### Locating the pressure at which PdPt3Si2Ge2 (Pm) attains a target lattice parameter b

The question addressed is which pressure brings the lattice parameter b of PdPt3Si2Ge2 (Pm) to 3.570 Å, within 0.003 Å. Answers are obtained from LDA calculations carried out in GPAW. Calculations are available only at the following settings: 0, 2, 4 and 8 GPa.

A first calculation is made at 0 GPa and returns 3.597 Å.

The result up to this point is too high. Given that pressure usually shortens the lattice parameters, the setting 4 GPa is examined next. It gives 3.571 Å.

This agrees with the target of 3.570 Å within the tolerance, and the search ends after two runs.